At what share of Cl replaced by I is the band gap of KCl (rock salt) equal to 4.878 eV, within 0.100 eV? PBE+D3(BJ) calculations in CP2K give the answer. The crystal structures were relaxed beforehand with PBEsol. The available settings are 0, 25, 50, 75 and 100 %, and no others can be run.

The first run, at 0 %, gives 5.235 eV.

Starting at the extreme setting left a value that is too high. Every remaining setting lies on one side. The next run uses 50 % and gives 4.349 eV.

The last two results, joined by a straight line, hit the target at about 20 %. A run at 25 %, the nearest setting, gives 4.660 eV.

The search ends without a match. The target of 4.878 eV falls between the results for 0 % and 25 %, which are adjacent settings, and both miss the tolerance. 25 % comes closest at 4.660 eV. Linear interpolation puts the target near 16 %.